Minimum direct gap of Al2In3Sb3As2 (Imm2) tuned by strain along [001] under uniaxial stress

Goal: a minimum direct gap of 0.367 eV (within 0.009 eV) for Al2In3Sb3As2 (Imm2), to be reached by adjusting the strain along [001] under uniaxial stress. All runs used r2SCAN in VASP 6.6.1. The calculations started from structures already relaxed with PBE. The runs were limited to -3, -2, -1 and 0 %. No other settings were possible.

Run 1 was made at 0 % and gave 0.302 eV. The result of the first run, made at an end of the range of settings, was too low. That left only the settings on one side. -1 % was tried next and gave 0.346 eV. Right direction, too short a step. Continued to -2 %: 0.390 eV. The search ended without a match. The target, 0.367 eV, lay between the results for -2 % and -1 %, two neighbouring settings, yet both missed it by more than the tolerance. -1 % came closest at 0.346 eV. Linear interpolation put the target at roughly -1.5 %.